At what strain along [001] under uniaxial stress does the minimum direct gap of SiGe (zinc blende) come to 2.26 eV, within 0.02 eV? Calculations with HSE06 in the unnamed plane-wave code provide the answer. Only a fixed set of settings could be run, namely 0, +1.2, +2.4 and +3.6 %.

At 0 %, the first calculation yielded 2.50 eV.

At the extreme setting used first, the result came out too high. This left settings on one side only, and the following run, at +1.2 %, gave 2.39 eV.

A linear estimate from the last two results puts the target near +2.6 %. I used the closest available setting, +2.4 %, which gave 2.27 eV.

With this value inside the tolerance, I ended the search, having made three runs.